### Candidates among iodine-doped crystals with a prescribed substitution energy

Sought: a crystal among 13 iodine-doped crystals whose substitution energy is -0.582 eV, within 0.060 eV. The substitution energy is obtained with PBE+D3(BJ) in the unnamed plane-wave code, for one candidate at a time. The distance to the site's neighbours of each candidate, known from earlier calculations, is listed in the following table.

| candidate | crystal structure | defect | mean distance to neighbours (Å) |
|---|---|---|---|
| TaMoS4 | P-6m2 | I-doped, cell of 24 atoms | 2.81 |
| CrSiTe3 | R-3 | I-doped, cell of 30 atoms | 2.75 |
| NbSbS4 | P-6m2 | I-doped, cell of 24 atoms | 3.21 |
| Ga3InSeS3 | P3m1 | I-doped, cell of 32 atoms | 2.81 |
| Bi3Te2S | P-3m1 | I-doped, cell of 36 atoms | 3.21 |
| Mo4Te3Se2S3 | Cm | I-doped, cell of 24 atoms | 2.77 |
| HfSeS | P-3m1 | I-doped, cell of 48 atoms | 2.92 |
| ZrSeS | P3m1 | I-doped, cell of 27 atoms | 2.96 |
| In4Se3S | P3m1 | I-doped, cell of 32 atoms | 2.98 |
| ZrTiSe2S2 | P3m1 | I-doped, cell of 36 atoms | 2.95 |
| NbW2Se2S4 | Cm | I-doped, cell of 27 atoms | 2.70 |
| NaAlTe2 | Amm2 | I-doped, cell of 36 atoms | 3.04 |
| WS2 | P6_3/mmc | I-doped, cell of 24 atoms | 2.79 |

In the earlier results for iodine-doped crystals, the substitution energy was mostly lower for crystals whose distance to the site's neighbours is larger. This trend guided the order in which candidates were examined.

1. The first candidate is I-doped HfSeS, and its substitution energy comes out as 0.179 eV.
2. With the result too high, I-doped NaAlTe2 is taken next, as its distance to the site's neighbours of 3.04 Å is larger. It gives -0.237 eV.
3. A crystal with a larger distance to the site's neighbours is required, as the last value is too high. I-doped NbSbS4, whose distance to the site's neighbours is 3.21 Å, yields -0.586 eV.

The target of -0.582 eV is matched within the tolerance by this crystal, and the search was closed after three runs.